I looked for the biaxial strain in the (100) plane at which the mean nearest-neighbour distance of ZnCu2GeSe4 (I-42m) comes to 2.3990 Å, within 0.0010 Å, using OFR2 in VASP 6.6.1. The setup allows runs at -1, 0, +1 and +2 % and at no other settings.

Run one, at 0 %: 2.3899 Å. The value so far is too low. Since stretching a crystal usually moves its atoms apart, the next run was +1 %, which gave 2.3960 Å. Still short of the target in the right direction. A run at +2 %, further on, gives 2.4019 Å. There is no setting that meets 2.3990 Å within the tolerance. The results for the neighbouring settings +1 % and +2 % lie on either side of it, and neither is close enough. +2 % is the closer one, at 2.4019 Å. Joining the two results with a straight line gives about +1.5 % for the target.